The aim is to identify, among 12 vanadium-doped crystals that contain oxygen, a crystal whose change in volume per atom is 1.5 % to within 0.1 %. Candidates are calculated one after another with CHGNet 0.3.0 using the chgnet package. The table below lists, for each candidate, the distance to the site's neighbours obtained in earlier calculations.

```
candidate  crystal structure                                                            defect  mean distance to neighbours (Å)
GeO2                  P3_121                                         V-doped, cell of 27 atoms                           1.7822
Ba2HfTiO6              Fm-3m                                         V-doped, cell of 40 atoms                           1.9879
Ti5Ge3O             P6_3/mcm                                         V-doped, cell of 36 atoms                           2.5976
BaTiO3                   R3m                                         V-doped, cell of 35 atoms                           1.8759
TiO2                    Imma  V-doped, +3% biaxial strain in the (100) plane, cell of 30 atoms                           1.9661
TaNbO5                  Immm                                         V-doped, cell of 28 atoms                           1.9365
Li2HfWO6                  R3                                         V-doped, cell of 40 atoms                           2.0185
CaTa4O11              P6_322                                         V-doped, cell of 32 atoms                           1.9476
SrHf2PbO6              I-42m                                         V-doped, cell of 40 atoms                           1.9964
Zr3GeO8                I-42m                                         V-doped, cell of 24 atoms                           2.1780
SrTiO3                I4/mcm                                         V-doped, cell of 40 atoms                           2.7417
MgCdSn2O6                 R3                                         V-doped, cell of 40 atoms                           2.0154
```

The search draws on a tendency seen in earlier results for vanadium-doped crystals that contain oxygen, where those with a larger distance to the site's neighbours mostly have a smaller change in volume per atom.

The first calculation, for V-doped Zr3GeO8, yields -2.3 %.

This result is too low. A crystal with a smaller distance to the site's neighbours is therefore next. This is V-doped BaTiO3, with a distance to the site's neighbours of 1.8759 Å. It gives -0.5 %.

Too low, so the search moves to a smaller distance to the site's neighbours. V-doped GeO2, with 1.7822 Å, gives 1.5 %.

With this result the target of 1.5 % is met within the tolerance, and this crystal is therefore the answer.